## A worked search through crystals that contain nitrogen for a given bulk modulus

Among 13 crystals that contain nitrogen, the one with a bulk modulus of 74.8 GPa is to be found, to within 7.0 GPa. The candidates are calculated one at a time in UPET 0.3.1 with PET-OMAD-S. For each candidate, the volume per atom has been calculated before. The values are as follows.

```
candidate          volume per atom (Å³)
Hf2VN3 (P-3m1)                     10.4
Al4Ga2As5N (P3m1)                  20.8
AlInB3N5 (Cm)                       8.2
AlCu2IN2 (I-4m2)                   13.0
AlGaIn4N6 (P3m1)                   14.0
Pb2NCl (R-3m)                      22.1
Sc2InN3 (P-3m1)                    11.6
HfTiSi4N8 (Pm)                     11.8
TiN (zinc blende)                  11.8
YGa3In2N6 (P31m)                   13.8
Al4PN3 (P-43m)                     12.7
WN2 (P6_3/mmc)                      9.4
Ti3MoN2 (Imm2)                     12.1
```

For crystals that contain nitrogen, the volume per atom and the bulk modulus have mostly moved in opposite directions in earlier results: a larger volume per atom went with a lower bulk modulus. The next candidate is chosen on this basis.

The calculation is first made for WN2, giving 354.5 GPa. The result lies above the target. For this reason Al4Ga2As5N is taken next, as its volume per atom is larger (20.8 Å³). A value of 76.0 GPa is obtained. Since the result is close enough to the target, 74.8 GPa, this crystal is taken as the answer.